Using PBEsol in VASP 6.6.1, we search for the pressure at which the lattice parameter b of TaNbO4 (Cmmm) equals 6.9805 Å to within 0.0040 Å. The calculations, however, can be carried out only at 0, 3, 6, 9 and 12 GPa, so any answer has to come from among these settings.

Our first run is made at 3 GPa and returns 6.9558 Å. We know that pressure usually shortens the lattice parameters. With the current value too low, this points us toward 0 GPa, and the run there gives 6.9794 Å. This meets the target of 6.9805 Å within the tolerance, which brings the search to an end.